Which of 16 crystals of space group Amm2 that contain selenium reaches a mean nearest-neighbour distance of 2.44 Å, within 0.02 Å? To answer this, I computed the mean nearest-neighbour distance of one candidate at a time with PBEsol in VASP. I list below the mean atomic mass of each candidate, which is known in advance.

\begin{tabular}{lr}
\hline
candidate & mean atomic mass (u) \\
\hline
Zr2Pb2Te3Se3 & 122 \\
Sc3InSe2O4 & 47 \\
InAgSe2 & 95 \\
Li4TeSeO8 & 26 \\
Cu4Hg2GeSnSe8 & 92 \\
Zn3CdTe2SeS & 84 \\
Zn2Cd2Te2SeS & 90 \\
BaTiSe3 & 84 \\
AlAgSe2 & 73 \\
Mg3CdSe4 & 63 \\
Zn4Te3Se & 90 \\
Zr2HfVSe8 & 87 \\
ZrHf3Se8 & 105 \\
ZrTeSe5 & 88 \\
Zn2Cu4SiGeSe8 & 70 \\
CdAu2GeSe4 & 112 \\
\hline
\end{tabular}

The choice of candidates was guided by earlier results for crystals of space group Amm2 that contain selenium, in which a higher mean atomic mass was mostly accompanied by a larger mean nearest-neighbour distance. I began with Zr2Pb2Te3Se3 and found a mean nearest-neighbour distance of 2.78 Å. With the result too high, I selected Zn3CdTe2SeS, which has a lower mean atomic mass of 84 u. It yielded 2.48 Å. Since the result is above the target, the next candidate was AlAgSe2, with a lower mean atomic mass of 73 u. This gave 2.44 Å. With this result inside the tolerance, I identified this crystal as the one sought.